## Effective hole mass among crystals that contain sulfur

Among 10 crystals that contain sulfur, the one sought has an effective hole mass of 0.27 mₑ, allowing 0.01 mₑ. Its effective hole mass is obtained candidate by candidate with PBEsol in VASP. The table lists the band gap for each candidate, known from earlier calculations.

```
candidate,structure,band gap (eV)
Mg2Hg3S5,Imm2,0.7
YTlS2,R-3m,1.4
Ba4SeS3,Pm-3m,2.0
Zn2CdHgSe2S2,Pm,0.4
Cd3Pb9Te6SeS5,Cm,0.5
Li2Ga2SeS3,C2,2.8
MgHgS2,P-4m2,1.1
Mg3Zn4HgS8,R3m,1.8
Mg2Zn2Te3S,Pmm2,1.1
LaScS3,Pnma,1.6
```

Among crystals that contain sulfur, a larger band gap has mostly gone with a larger effective hole mass in earlier results, and the search uses this to choose. For Zn2CdHgSe2S2, the first candidate, the calculation gives 0.13 mₑ. The value is below the target. A candidate with a larger band gap, MgHgS2 at 1.1 eV, gives 0.34 mₑ. With the result too high, Mg2Hg3S5 is chosen for its smaller band gap of 0.7 eV. It returns 0.27 mₑ. That value meets the target of 0.27 mₑ, so this crystal is the one looked for.